# Locating a target value of band gap among crystals of space group P3m1

This section describes a search among 10 crystals of space group P3m1 for a band gap of 1.134 eV (tolerance 0.100 eV). Candidates were calculated sequentially with rSCAN in GPAW. Prior to these calculations, the geometries were optimised with PBEsol.

The mean atomic mass of each candidate is already known and is listed below.

\begin{tabular}{lr}
\hline
candidate & mean atomic mass (u) \\
\hline
Si3PbC4 & 42.4 \\
Cd4SeS3 & 78.1 \\
ScAlN2 & 25.0 \\
AlBN2 & 16.5 \\
Si3GeC4 & 25.6 \\
Hf6Ge7Pb2C & 125.4 \\
Si3SnC4 & 31.4 \\
GaInSbAs & 95.3 \\
Si3C & 24.1 \\
Si2Ge & 42.9 \\
\hline
\end{tabular}

Previous results for crystals of space group P3m1 show a general tendency for the band gap to be smaller when the mean atomic mass is higher, and candidates were chosen with this in mind.

Starting with Si3SnC4, the calculated band gap is 1.396 eV.

Being above the target, this result points to a higher mean atomic mass. Si2Ge, with 42.9 u, was therefore calculated next and gives 0.745 eV.

A linear estimate from the two most recent results places the target near a mean atomic mass of 36.0 u. The nearest remaining candidate is Si3PbC4, with 42.4 u, which yields 0.769 eV.

The search ended without success. Judging from the values already computed and from the rule by which candidates were chosen, a suitable crystal would have its mean atomic mass in the range 31.4 u to 42.4 u. No remaining candidate meets this condition. Of those calculated, Si3SnC4 came closest, at 1.396 eV.